## Searching films with (111) faces for a target electron affinity

We want to find, among 16 films with (111) faces, one with an electron affinity of 5.1 eV give or take 0.2 eV. Each candidate is calculated in turn using GPAW with r2SCAN.

For reference, the candidates and their band gaps from earlier calculations are:

| candidate | crystal structure | film | band gap (eV) |
|---|---|---|---|
| Cs2TeI6(111) | Fm-3m | 6.7 Å | 1.96 |
| Rb2PdCl6(111) | Fm-3m | 22.8 Å | 1.52 |
| Na2PtH6(111) | Fm-3m | 12.5 Å | 4.19 |
| CaF2(111) | fluorite | 18.8 Å | 7.63 |
| Cs2SnI6(111) | Fm-3m | 20.0 Å | 0.61 |
| K2Te(111) | antifluorite | 14.3 Å | 2.57 |
| BaCl2(111) | fluorite | 4.2 Å | 5.86 |
| K2PtBr6(111) | Fm-3m | 18.3 Å | 1.46 |
| Ca2Si(111) | antifluorite | 16.6 Å | 0.85 |
| CdF2(111) | fluorite | 6.2 Å | 4.01 |
| Cs2SnCl6(111) | Fm-3m | 17.9 Å | 3.30 |
| Ca3Cl2F4(111) | – | 9 Å, Cl at the surface | 6.10 |
| Cs2SnBr6(111) | Fm-3m | 18.7 Å | 1.95 |
| Cs2ZrI6(111) | Fm-3m | 6.7 Å | 2.34 |
| Ag2O(111) | Pn-3m | 11.1 Å | 0.57 |
| Si(111) | diamond | 6.3 Å, H-capped | 1.65 |

Among films with (111) faces, a larger band gap has mostly gone with a smaller electron affinity in earlier results, and the search uses this to choose candidates.

1. We start with K2Te(111), which gives 1.1 eV.
2. That is too low, so we move to a crystal with a smaller band gap: Cs2SnI6(111), at 0.61 eV. It gives 5.3 eV.

This crystal meets the target within the tolerance. The search took two runs in total.